This entry finds the biaxial strain in the (001) plane at which the volume per atom of Nb4N3 (I4/mmm) reaches 11.998 Å³, within 0.030 Å³. Calculations with PET-OMat-S in UPET supply each value. Runs are possible at -3.6, -2.4, -1.2 and 0 % only.

The first run, at 0 %, gives 12.205 Å³.

The current value is too high. It is known that stretching a crystal usually gives it more volume. This points the search to −1.2 %, and the run there gives 11.992 Å³.

The value falls within the tolerance of the target, which ends the search.